Using UPET 0.3.1 at the PET-OMAD-S level, we search for the strain along [001] under uniaxial stress at which the transverse strain of ScAl2InN4 (I-4) equals 0.46 % within 0.09 %. Calculations could be carried out only at -2.4, -1.2, +1.2 and +2.4 %.

We begin at −2.4 %, which gives 0.91 %. The current value is too high. As a crystal that is stretched in one direction usually shrinks across it, the appropriate next setting is −1.2 %, for which the calculation returned 0.45 %. The value thus meets the target of 0.46 % within the stated tolerance, and the search ends here after two runs. The interpolated setting for exactly 0.46 % is approximately −1.23 %.